# Screening point defects in crystals that contain nitrogen by change in volume per atom

To find which of 12 point defects in crystals that contain nitrogen reaches a change in volume per atom of 2.21 % within 0.30 %, calculations with GFN1-xTB in tblite are made candidate by candidate.

The distance to the site's neighbours of each candidate is known from earlier calculations and is listed below.

<table>
<tr><th>candidate</th><th>crystal structure</th><th>defect</th><th>mean distance to neighbours (Å)</th></tr>
<tr><td>B2AsN</td><td>Pm</td><td>16.7% Si</td><td>2.5088</td></tr>
<tr><td>Ti4C3N</td><td>R-3m</td><td>S-doped, cell of 32 atoms</td><td>2.3123</td></tr>
<tr><td>B4AsPN2</td><td>P1</td><td>12.5% C</td><td>1.5518</td></tr>
<tr><td>Ti6CN5</td><td>C2/m</td><td>F-doped, cell of 24 atoms</td><td>2.2290</td></tr>
<tr><td>B3P2N</td><td>Cmc2_1</td><td>O-doped, cell of 48 atoms</td><td>1.7869</td></tr>
<tr><td>Si3N4</td><td>I-43d</td><td>S-doped, cell of 28 atoms</td><td>2.1956</td></tr>
<tr><td>B2PN</td><td>R3m</td><td>C-doped, cell of 28 atoms</td><td>1.6232</td></tr>
<tr><td>Ti6C5N</td><td>P-3m1</td><td>16.7% Hf</td><td>2.2886</td></tr>
<tr><td>Ga3InN4</td><td>Amm2</td><td>16.7% Pb, −0.5% biaxial strain in the (010) plane</td><td>2.2002</td></tr>
<tr><td>Ti4CN3</td><td>Pm-3m</td><td>6.25% Nb</td><td>2.1932</td></tr>
<tr><td>B6P5N</td><td>Cm</td><td>20% S</td><td>2.0257</td></tr>
<tr><td>BN</td><td>wurtzite</td><td>12.5% C</td><td>1.5853</td></tr>
</table>

Among point defects in crystals that contain nitrogen, a larger distance to the site's neighbours has mostly gone with a larger change in volume per atom in earlier results, and this guides the search.

The search starts with B6P5N with 20% S, which gives 0.35 %.

That is too low, so a crystal with a larger distance to the site's neighbours comes next: Ti4CN3 with 6.25% Nb, whose distance to the site's neighbours is 2.1932 Å. It gives −3.82 %.

Against expectation, Ti4CN3 with 6.25% Nb led away from the target, so factors besides the distance to the site's neighbours matter. The search continues nonetheless. Since the result is too low, the next candidate has a larger distance to the site's neighbours. This is B2AsN with 16.7% Si, at 2.5088 Å, and it gives 29.29 %.

On a straight line through the two latest results, the target lies near a distance to the site's neighbours of 2.2507 Å. Among the remaining candidates, F-doped Ti6CN5 (2.2290 Å) is closest and yields 2.11 %.

The crystal thus meets the target within the tolerance, and the search ended.